Which of these 10 crystals of space group P4/mmm has a volume per atom of 16.5 Å³, within 0.5 Å³? We'll check them one by one, using SevenNet-l3i5 in SevenNet.

For each candidate we already know the mean atomic mass. Here it is:

| candidate | mean atomic mass (u) |
|---|---|
| K2TaSbO6 | 47.7 |
| BaHfAl2O6 | 46.6 |
| Ba2TiPbO6 | 62.6 |
| BaCaRu2O6 | 47.6 |
| Ti2InS4I | 58.2 |
| ScTaGe2O6 | 46.7 |
| AgRh | 105.4 |
| NaAgSe | 69.9 |
| HfMoCN | 75.1 |
| BaCaTi2O6 | 36.9 |

Here is a useful trend. Among crystals of space group P4/mmm, when the mean atomic mass is higher, the volume per atom is mostly larger too. Earlier results show this. We follow it. Start with HfMoCN. It comes out at 11.4 Å³. Below target. Next is AgRh, whose mean atomic mass is higher, at 105.4 u. We get 16.2 Å³. That is close enough to 16.5 Å³. We are done after two runs.